Which of 12 crystals of four elements has a minimum direct gap of 1.553 eV, within 0.100 eV? Calculations with PBE+D3(BJ) in CP2K 2026.2 answer this, one candidate at a time. The crystal structures used here had been relaxed beforehand with PBEsol.

The candidates are listed below together with their mean atomic mass, which is known already.

| candidate | mean atomic mass (u) |
|---|---|
| Ag2P2Te3S3 (Cm) | 76 |
| Al4SbAsP2 (R3m) | 46 |
| Zn3Cd2HgSe6 (P3m1) | 91 |
| Al2Ga2Bi2O9 (Pbam) | 50 |
| Ca6SbPN2 (P4/mmm) | 42 |
| SiGeSn2O8 (Pm) | 39 |
| Mg4SiSnO8 (I-4) | 27 |
| Al2GaInO6 (P-3m1) | 33 |
| SiGe2SnO8 (C2/m) | 35 |
| Al2B2PN3 (Pm) | 19 |
| AlGaInP3 (P3m1) | 51 |
| CsKH2F4 (I422) | 31 |

Earlier results for crystals of four elements show that those with a higher mean atomic mass mostly have a smaller minimum direct gap. This guides the choice among the candidates. Taking SiGe2SnO8 as the first candidate, we obtain a minimum direct gap of 1.716 eV. The value is above the target, and the next candidate is therefore SiGeSn2O8, whose mean atomic mass of 39 u is higher. Its result is 1.511 eV. That agrees with 1.553 eV within the tolerance, so this crystal is the one we were looking for.